There are 9 crystals with the zinc-blende structure to choose from. We want one whose band gap is 2.6 eV, to within 0.1 eV. The band gap is calculated for each candidate in turn, with VASP at the LAK level.

The volume per atom of every candidate is already known from earlier calculations. Here they are.

```
candidate  volume per atom (Å³)
TiGe                       26.3
CdS                        26.7
BeSe                       17.6
PtSb                       27.8
ZnS                        20.4
TaGe                       25.8
HgS                        27.6
AlN                        10.5
BeTe                       23.4
```

The choice is guided by earlier results for crystals with the zinc-blende structure. They show that a larger volume per atom mostly comes with a smaller band gap.

For ZnS, the first candidate, we get 3.0 eV. This is too high. So we pick a crystal with a larger volume per atom: BeTe, at 23.4 Å³. It gives 2.6 eV. The result is close enough to the target. So this crystal is the one we wanted.